# Finding the pressure at which Ta2HgMo (Heusler) reached a chosen density

The aim of this part was to find the pressure at which the density of Ta2HgMo (Heusler) reached 15.7 g/cm³, within 0.1 g/cm³. To answer this, calculations were run with PBE in CP2K. For this question, the available settings were 0, 4, 8 and 12 GPa, and each run used one of these values.

The first run, at 0 GPa, gave 15.1 g/cm³.

At this point the value was too low. From physics, pressure raises the density. Following this, 8 GPa was run next and gave 15.7 g/cm³. The result was within the tolerance, and the search ended here after two runs.